**Screening crystals of space group I-4m2 for a given maximum zone-centre phonon frequency without LO shift**

The aim is to find, among 13 crystals of space group I-4m2, a crystal whose maximum zone-centre phonon frequency without LO shift is 103 cm⁻¹ within 20 cm⁻¹. Each candidate is calculated in turn with MACE-MPA-0 in MACE.

The known mean atomic masses of the candidates are listed below.

```
candidate    mean atomic mass (u)
La2ZnMo3O10                 49.44
YNbO4                       40.97
AlB2PN2                     17.93
Zn3SeS2                     56.54
GeSn                        95.67
BaNiCuP2                    64.30
TiMnN                       38.94
GeBi2Te4                   143.00
GaIn2Bi2P                  124.72
GaGeSbSe4                   82.86
GaIn2Sb2P                   95.64
SiGe                        50.36
Al2InAs3                    65.59
```

For crystals of space group I-4m2, earlier results show that the maximum zone-centre phonon frequency without LO shift is mostly lower when the mean atomic mass is higher, so the next candidate is chosen with that in mind. The first calculation, for YNbO4, gives 635 cm⁻¹. The result is too high. Next is GeBi2Te4, whose mean atomic mass is higher at 143.00 u, and it gives 107 cm⁻¹. Its result matches the target of 103 cm⁻¹ within the tolerance, and the search stops after two runs.